Which crystal should we pick? The candidates are 13 crystals that contain titanium. The goal is a volume per atom of 16.4 Å³, within 0.6 Å³. We compute the volume per atom of each candidate separately, with rVV10 in VASP 6.6.1. Each candidate's mean atomic mass is known in advance. The table gives it:

```
candidate	mean atomic mass (u)
TiSnPb2O6 (P4mm)	68
TiTe2 (R3m)	101
TiSn2Se2S4 (C2/m)	63
TiVS4 (P-3m1)	38
Ti3Cu (Pm-3n)	52
Ti2CrSe2S4 (P3m1)	48
PbTiO3 (P4mm)	61
Ti3MoSe8 (P-6m2)	73
TiGeSnC (R3m)	63
PbTiO3 (cubic perovskite)	61
TiSnTe4 (P3m1)	113
TiAl2 (Cmcm)	34
TiAl3 (I4/mmm)	32
```

We can use a trend seen in crystals that contain titanium. Those with a higher mean atomic mass mostly have a larger volume per atom.

1. First up: TiGeSnC. We get a volume per atom of 20.1 Å³.
2. Above the target, so the next candidate should have a lower mean atomic mass. Ti2CrSe2S4, at 48 u, gives 19.9 Å³.
3. Too high, so the next pick has a lower mean atomic mass. That is TiAl3, at 32 u, and it comes out at 15.9 Å³.

This crystal is the one we were looking for.